At what pressure does the minimum direct gap of Ga2AsP (R3m) come to 1.566 eV, within a tolerance of 0.006 eV? Calculations with r2SCAN in VASP are used to find out. For this question the available runs cover 0, 0.5, 1, 1.5 and 2 GPa only.

A first calculation at 1.5 GPa returns 1.541 eV. That falls short of the target, but one run alone does not reveal the direction to take. A second run at 2 GPa yields 1.564 eV. The target of 1.566 eV is met at 2 GPa, where the value is 1.564 eV, after two runs in total.